## Search among crystals of three elements for a given transverse speed of sound

The question is which of 12 crystals of three elements reaches a transverse speed of sound of 2.962 km/s to within 0.080 km/s. Candidates are calculated one after another with PBEsol in VASP. The table below lists the mean nearest-neighbour distance of each candidate, taken from earlier calculations.

| candidate | structure | mean nearest-neighbour distance (Å) |
|---|---|---|
| Cs3NaCl4 | Pm-3m | 3.362 |
| RbLaO2 | R-3m | 2.576 |
| TiNbCo6 | P-6m2 | 2.437 |
| Al3Cu2Ru | P4/mmm | 2.555 |
| NaMgSb | P4/nmm | 2.980 |
| Na2AuSn | F-43m | 3.009 |
| AlB2P3 | Imm2 | 2.033 |
| In3As2P | Imm2 | 2.578 |
| Pb4Te3Se | P4/mmm | 3.141 |
| Ta2WN3 | P-6 | 2.067 |
| Ba2SnS3 | P-3m1 | 3.054 |
| TbNiSb | half-Heusler | 2.718 |

Within crystals of three elements, the mean nearest-neighbour distance and the transverse speed of sound have so far tended to move in opposite directions, those with a larger mean nearest-neighbour distance mostly having a lower transverse speed of sound. This informs the selection. First to be calculated is In3As2P, with 2.299 km/s. Since the value lies below the target, TiNbCo6 is chosen for its smaller mean nearest-neighbour distance of 2.437 Å. Its result is 3.643 km/s. On a linear estimate the target corresponds to a mean nearest-neighbour distance of about 2.508 Å. Among those left, Al3Cu2Ru lies closest with 2.555 Å. Its result is 3.611 km/s. This is too high, so a crystal with a larger mean nearest-neighbour distance is taken next: RbLaO2, with 2.576 Å. It gives 2.580 km/s. After four runs, the search was stopped. The selection rule, applied to the data collected, places the required mean nearest-neighbour distance between 2.555 Å and 2.576 Å. No untried candidate lies within these bounds. Nearest result: RbLaO2, with 2.580 km/s.